The density of Cd7HgTe2S6 (P3m1) should come to 5.47 g/cm³, within 0.01 g/cm³. The question is which biaxial strain in the (0001) plane achieves this. Runs with Stillinger-Weber in LAMMPS are used to find out. Settings are fixed in advance. They are -1, 0, +1 and +2 %, and runs are possible at these only.

First run: at 0 %, the value is 5.54 g/cm³. The value so far is too high. It is known that stretching a crystal usually lowers its density. The next setting is therefore +1 %. It gives 5.46 g/cm³.

The result meets the target of 5.47 g/cm³ within the tolerance. The search stops after two runs. Interpolated between the runs, the value would be exactly 5.47 g/cm³ at about +0.88 %.